Goal: the biaxial strain in the (001) plane that brings the Fermi velocity of Zn2CoAg (P4/mmm) to 5.58 ×10⁵ m/s, within 0.04 ×10⁵ m/s. Each run is a calculation with r2SCAN in VASP. The structures used here come from earlier relaxations with PBE. For reference, the settings that can be run are -1, -0.5, 0, +0.5 and +1 %. Values in between cannot be computed directly.

The first run, at 0 %, gives 5.24 ×10⁵ m/s.

Too low so far. Since a single run gives no direction, a second one follows at +0.5 %, with 5.43 ×10⁵ m/s.

Linearly, the last two runs point to about +0.89 %. The run at +1 %, as close as the settings allow, gives 5.59 ×10⁵ m/s.

The target of 5.58 ×10⁵ m/s is now met within the tolerance, so the search ends after three runs.